Our target is a mean nearest-neighbour distance of 2.4486 Å for NiRuSi2 (P4/mmm), within 0.0010 Å. We vary the pressure and calculate each setting with PBEsol in Quantum ESPRESSO. We restrict the search to 0, 1.5, 3 and 6 GPa, since the setup allows runs at these settings only.

The first result is 2.4533 Å, at 0 GPa. The last run leaves the value too high. It is known that pressure usually brings the atoms closer together. Accordingly, the next run takes 3 GPa, giving 2.4428 Å. By a linear estimate, the target lies at about 1.3 GPa. The run at 1.5 GPa, the nearest available setting, gives 2.4484 Å. The value is close enough to 2.4486 Å, so no further runs follow.